# The biaxial strain in the (10-10) plane that gives GeSiC2 (P-6m2) a chosen volume per atom

Here, rev-vdW-DF2 calculations in VASP 6.6.1 locate the biaxial strain in the (10-10) plane that gives GeSiC2 (P-6m2) a volume per atom of 15.075 Å³ to within 0.030 Å³. Only the settings -2.25, -1.5, -0.75 and 0 % are available for this search.

The first run, at −2.25 %, gives 14.507 Å³. The current value is too low. It is known that stretching a crystal usually gives it more volume. This points the search to −0.75 %, and the run there gives 14.877 Å³. A straight line through the two latest results meets the target near +0.05 %. The closest available setting is 0 %, which gives 15.061 Å³. With this result inside the tolerance, the search concludes after three runs.